# On the biaxial strain in the (001) plane at which YTaO4 (P2_1) attains a set in-plane stress

The search concerns YTaO4 (P2_1): which biaxial strain in the (001) plane gives an in-plane stress of -7.717 GPa, within 0.700 GPa? It is carried out with PET-OMat-S+D3(BJ) in UPET. The available settings are limited to -2, -1, +1 and +2 %.

A first run at +2 % gives 6.730 GPa. The value so far is too high. Since more stretching needs more tensile stress, -1 % was run next. It gave -3.575 GPa.

A linear estimate from the last two runs puts the target near -2.2 %. The closest setting available is -2 %, which gives -7.258 GPa. This result lies within the tolerance, so no further runs are needed. Total: three runs.

All runs described above are listed below in the order in which they were made.

```
strain (%)  in-plane stress (GPa)
2                           6.730
-1                         -3.575
-2                         -7.258
```